The task: find the pressure at which LiPN2 (I-42d) has a change in volume per atom of -9.24 %, give or take 0.40 %. Calculations with PET-OMat-S, run in UPET 0.3.1, will answer it. You cannot pick any value you like here. Runs are possible at 5, 10, 15 and 20 GPa, and at no other settings.

As a first run, we take 20 GPa. This gives -11.25 %. At this point the search has one direction open: the first run used an end setting and its value was too low. So 15 GPa is next, and it gives -8.99 %. Here the result matches the target of -9.24 % within the tolerance, and the search ends. If we interpolate between the runs, the setting for exactly -9.24 % comes out at about 15.55 GPa.